Calculations with PBE in VASP are used to find the share of P replaced by Sb at which B2PN (P3m1) attains a volume per atom of 8.94 Å³, to within 0.20 Å³. Runs can be carried out at 0, 33.3, 66.7 and 100 %, and at no other setting.

The search begins at 66.7 %, where the result is 10.96 Å³. As the value exceeds the target and the direction of change is not yet known, a further run at 100 % is made. It yields 12.22 Å³. By a linear estimate through the last two points, the target lies at about 13 %. The next run therefore uses 0 % and gives 8.85 Å³. This meets the target: at 0 %, the value is 8.85 Å³. The search took three runs.